The goal is to find, among 12 films that contain zirconium, a crystal whose ionisation energy is 7.531 eV to within 0.100 eV. The ionisation energy was computed with PBE in GPAW 26.7.0, candidate by candidate.

The table below lists the band gap of each candidate, as known from earlier calculations.

| candidate | crystal structure | film | band gap (eV) |
|---|---|---|---|
| ZrTiO4(100) | Pmn2_1 | 3.9 Å | 4.144 |
| ZrSO(001) | P2_13 | 8.6 Å | 2.039 |
| ZrHfTi2O8(100) | I-4m2 | 6.8 Å | 3.161 |
| Na4ZrCO6(100) | C2 | 9.3 Å | 2.866 |
| CaZrBi2(11-20) | R-3m | 4.3 Å | 0.646 |
| ZrGeSeO3(001) | – | 11 Å, Se at the surface | 0.300 |
| BaZrS3(001) | Pnma | 10.6 Å | 1.006 |
| ZrSnSe4(110) | Imma | 10.9 Å | 0.626 |
| ZrGeO4(010) | P2_1/m | 7.4 Å | 3.315 |
| Zr2Ti2SeO7(100) | – | 8 Å, Se at the surface | 2.489 |
| Sr2ZrSnO6(100) | I4/m | 11.6 Å | 2.745 |
| ZrHf2TiO8(010) | Cmm2 | 6.8 Å | 3.443 |

What helps here is that, in earlier results for films that contain zirconium, a larger band gap has mostly come with a higher ionisation energy. So the band gap can guide which one to check. The first calculation is for CaZrBi2(11-20). It gives 4.339 eV. That's too low, so next is a crystal with a larger band gap: ZrHf2TiO8(010), at 3.443 eV. It gives 7.311 eV. That's below the target. Next is ZrTiO4(100), whose band gap is larger at 4.144 eV, and it gives 7.549 eV. This crystal fits 7.531 eV, which means the search is over after three runs.